Out of 9 crystals that contain boron, I looked for one with a minimum optical phonon frequency of 269.64 cm⁻¹, within 4.00 cm⁻¹. Each candidate was calculated in turn using PET-OMAD-S in UPET.

The table below lists the bulk modulus of each candidate, taken from earlier calculations.

| candidate | structure | bulk modulus (GPa) |
|---|---|---|
| InB2Sb3 | P3m1 | 58.8 |
| RuB2 | Fddd | 293.1 |
| TaWBC | P-6m2 | 242.2 |
| RbBC7 | Amm2 | 97.5 |
| CuBTe2 | I-42d | 78.1 |
| Al2B6AsP7 | P3m1 | 125.5 |
| MoB | I4_1/amd | 282.8 |
| BSi2Sb | I-42d | 93.8 |
| AlBSbP | P3m1 | 87.2 |

In earlier results for crystals that contain boron, the bulk modulus and the minimum optical phonon frequency mostly rise together, with a higher bulk modulus going with a higher minimum optical phonon frequency, and this guided the choice.

I began with RbBC7, which gives 58.75 cm⁻¹. The value is below the target, so the next candidate has a higher bulk modulus. This is RuB2 (293.1 GPa), which gives 268.87 cm⁻¹. Since this is within the tolerance, the search ended here with the crystal that was being looked for, having needed two runs.